Matching a wanted Young's modulus among crystals that contain hafnium

Here the aim is to find, among 13 crystals that contain hafnium, one with a Young's modulus of 59.50 GPa, within 8.00 GPa. The calculations use SevenNet-l3i5+D3(BJ) in SevenNet 0.13.0 and cover one candidate at a time. Below, the mean nearest-neighbour distance of each candidate is given. All values stem from earlier calculations.

| candidate | mean nearest-neighbour distance (Å) |
|---|---|
| Ba4ZrHf2PbO12 (I4/mmm) | 2.26 |
| HfTi3Se8 (P1) | 2.54 |
| HfTiPb2O6 (Fm-3m) | 2.16 |
| HfGeO4 (P2/c) | 1.91 |
| Ca2HfSnO6 (P2_1/c) | 2.13 |
| Ba2Hf7S16 (R-3) | 2.57 |
| Zr3HfO8 (Immm) | 2.10 |
| Ca4HfSn3O12 (P-1) | 2.13 |
| HfO2 (Pca2_1) | 2.07 |
| SrCaHf2O6 (Imm2) | 2.14 |
| Hf2SnS6 (C2/m) | 2.55 |
| Hf2SiSnO8 (P-1) | 1.91 |
| HfSeS (P3m1) | 2.58 |

For crystals that contain hafnium, a larger mean nearest-neighbour distance mostly goes with a lower Young's modulus. The search uses this as a guide.

First, Zr3HfO8 is calculated. The result is 227.89 GPa.

This is too high. So the next candidate should have a larger mean nearest-neighbour distance. It is Ba2Hf7S16, with a mean nearest-neighbour distance of 2.57 Å. It gives 85.74 GPa.

The result is too high. The next candidate is HfSeS, with a larger mean nearest-neighbour distance of 2.58 Å. It gives 63.43 GPa.

The value is close enough to 59.50 GPa. This crystal is therefore the answer.